### Searching crystals that contain aluminium for a set elastic constant C33

Which of 9 crystals that contain aluminium had an elastic constant C33 of 277 GPa, within 7 GPa? We calculated one candidate after another with PBEsol in VASP 6.6.1. The table below lists the formation energy of each candidate from earlier calculations.

| candidate | structure | formation energy (eV/atom) |
|---|---|---|
| Al4SbAs2P | R3m | −0.345 |
| YScAl2N4 | R-3m | −1.506 |
| LiAlC2O6 | R-3 | −2.044 |
| GaAlSb2 | R-3m | 0.027 |
| Al2AsP | I-42d | −0.502 |
| ZrTaAlC | P-6m2 | −0.654 |
| AlGa4As4P | I-4m2 | −0.348 |
| Al2InAs2P | I-4m2 | −0.373 |
| Al2InP3 | I-4m2 | −0.438 |

Earlier results for crystals that contain aluminium showed that those with a higher formation energy mostly had a lower elastic constant C33, and this guided the choice.

1. First, Al2InP3 was calculated and gave 113 GPa.
2. The result was below the target, so YScAl2N4 came next, at a lower formation energy of −1.506 eV/atom. It gave 465 GPa.
3. To bring the value down, we picked Al2AsP, with a higher formation energy of −0.502 eV/atom, and obtained 118 GPa.
4. To bring the value up, we picked ZrTaAlC, with a lower formation energy of −0.654 eV/atom, and obtained 276 GPa.

That matched the target of 277 GPa, so the search stopped after four runs.